## Finding a crystal with a chosen electron affinity among films that contain sulfur

Here we ask which of 11 films that contain sulfur comes within 0.05 eV of an electron affinity of 3.69 eV. Calculations with LDA in VASP are run for one candidate after another. The crystal structures had been relaxed beforehand with r2SCAN. Here are the values of band gap for the candidates, known from earlier calculations.

```
candidate          crystal structure    film  band gap (eV)
CdS(10-10)                  wurtzite   7.1 Å            1.5
Mg2Zn2SeS3(11-20)               P3m1   9.9 Å            2.3
Pb2TeS(11-20)                   R-3m   8.7 Å            1.1
Ag2S3(100)                      Fdd2  12.0 Å            0.9
KBiS2(11-20)                    R-3m   6.1 Å            0.8
Hg2TeS(11-20)                    R3m   8.8 Å            0.7
HgGeS(11-20)                    P3m1   8.9 Å            0.6
SrS(001)                   rock salt  12.0 Å            2.3
PbSO3(010)                    P2_1/m  10.6 Å            3.0
InCdSbS(11-20)                   R3m   6.6 Å            1.1
CdPb4Te4S(11-20)                 R3m   8.8 Å            0.9
```

Among films that contain sulfur, a larger band gap usually goes with a smaller electron affinity, according to earlier results. This helps us decide which candidate to try next. Our first calculation is for Hg2TeS(11-20), with a result of 4.73 eV. That is too high, so next we take a crystal with a larger band gap: CdS(10-10), whose band gap is 1.5 eV. It gives 4.69 eV. Too high. The next candidate should have a larger band gap, so we pick Mg2Zn2SeS3(11-20), with 2.3 eV, and get 3.73 eV. This is the crystal we were looking for.